Out of 15 films that contain aluminium, I wanted one whose ionisation energy came to 5.8 eV within 0.1 eV. I ran PBE calculations in GPAW, one candidate after another.

The table below lists the band gap of each candidate, taken from earlier calculations.

| candidate | crystal structure | film | band gap (eV) |
|---|---|---|---|
| AlIn2SbAs2(11-20) | P3m1 | 6.6 Å | 0.51 |
| AlGa2AsP2(11-20) | P3m1 | 3.9 Å | 1.94 |
| Al2TeC(11-20) | R3m | 7.3 Å | 0.83 |
| AlIn4SbP4(010) | Cm | 8.4 Å | 1.26 |
| Al2InP3(100) | Cmc2_1 | 17.9 Å | 1.70 |
| Al5B5Sb2As8(11-20) | – | 9 Å, Sb at the surface | 0.41 |
| Al4As3P(010) | Cm | 10.0 Å | 0.86 |
| AlIn2P3(11-20) | P3m1 | 8.2 Å | 1.48 |
| Al4Bi2SbP(11-20) | P3m1 | 10.8 Å | 0.81 |
| GaAlN2(11-20) | P3m1 | 9.5 Å | 2.25 |
| GaAlSb2(010) | Cm | 8.8 Å | 0.77 |
| Al3AsP2(100) | Imm2 | 11.8 Å | 1.18 |
| Al4GaAs5(100) | Imm2 | 8.1 Å | 1.20 |
| Al2AsP(11-20) | P3m1 | 9.9 Å | 1.67 |
| Al3Ga2SbAs4(11-20) | R3m | 6.2 Å | 0.28 |

In earlier results for films that contain aluminium, the ionisation energy was mostly higher when the band gap was larger, which I used to pick the next candidate. I started with Al2InP3(100), which gave 5.6 eV. The result was below the target, so the next candidate needed a larger band gap. I chose AlGa2AsP2(11-20) (1.94 eV), which gave 5.6 eV. Since the value was too low, I went for GaAlN2(11-20), with a larger band gap of 2.25 eV. It came out at 5.8 eV. That was within the tolerance of the target, so this crystal was the one I was looking for.